To find which of 11 crystals that contain gallium has a band gap of 3.051 eV within 0.080 eV, I calculated the candidates one by one with LDA in ABINIT. All calculations used structures that had previously been relaxed with r2SCAN. The mean atomic mass of each candidate is already known and is listed in the following table.

| candidate | structure | mean atomic mass (u) |
|---|---|---|
| GaP | zinc blende | 50.3 |
| Ga3B2N5 | I-4m2 | 30.1 |
| Al3GaP4 | Pm | 34.3 |
| Ga2InBN4 | P3m1 | 40.1 |
| Ga3In2Sb3P2 | Imm2 | 86.6 |
| GaInN2 | Cm | 53.1 |
| ScGa2BN4 | P3m1 | 31.4 |
| Sc3GaN4 | R-3m | 32.6 |
| Ga5Sb3P2 | Imm2 | 77.6 |
| Ga2InSbAs2 | Imm2 | 87.6 |
| ScNb2GaO8 | C222 | 35.7 |

For crystals that contain gallium, earlier calculations show that the band gap mostly falls as the mean atomic mass rises: a higher mean atomic mass usually comes with a smaller band gap. This guided my choice.

For the first candidate, GaInN2, the calculation gives 0.501 eV.

The value is below the target. Moving to a lower mean atomic mass, I calculated ScGa2BN4, whose mean atomic mass is 31.4 u, and found 2.079 eV.

Because this is too low, I picked Ga3B2N5 next, with a lower mean atomic mass (30.1 u). The calculation yields 2.998 eV.

With this result, the crystal meets the target value 3.051 eV, and no further candidates were needed.